The question is at which biaxial strain in the (0001) plane the mean nearest-neighbour distance of Na3BrCl2 (P-6m2) reaches 2.8629 Å, to within 0.0040 Å. We answer it by calculation with PBEsol in VASP 6.6.1. We should keep in mind that runs can only be made at the following settings: -3, -1.5, 0, +1.5 and +3 %.

Starting at 0 %, we find 2.8434 Å.

The value so far is too low. Since stretching a crystal usually moves its atoms apart, the next setting should lie on the side this indicates, and so we take +1.5 %, which gives 2.8636 Å.

That meets the tolerance, and we can stop after two runs.